### Searching crystals of space group P2_1/c for a chosen band gap

We search among 9 crystals of space group P2_1/c for one with a band gap of 3.392 eV. A difference of 0.100 eV is allowed. Each candidate is calculated in turn with r2SCAN in GPAW.

For each candidate, earlier calculations provide the formation energy. The following table collects them.

| candidate | formation energy (eV/atom) |
|---|---|
| CaMg2WO6 | -2.777 |
| ZrHfO4 | -3.732 |
| HfSnO4 | -2.794 |
| ZrS2 | -1.785 |
| CaCdC2O6 | -1.956 |
| K2GeBr6 | -1.351 |
| Pt5S4 | -0.429 |
| ZrO2 | -3.769 |
| ZrSe2 | -1.481 |

For crystals of space group P2_1/c, earlier results link formation energy and band gap. Where the formation energy is higher, the band gap is mostly smaller. This helps us pick candidates.

First we calculate ZrO2. Its band gap is 4.154 eV. This lies above the target. So we move to a higher formation energy. ZrHfO4 has -3.732 eV/atom and gives 4.249 eV. The rule of thumb did not work for ZrHfO4. Its result lies further from the target. The formation energy is only part of the story. We go on. To bring the value down, HfSnO4 with a higher formation energy (-2.794 eV/atom) is calculated next: 3.354 eV. The result is close enough to 3.392 eV, and the search stops here.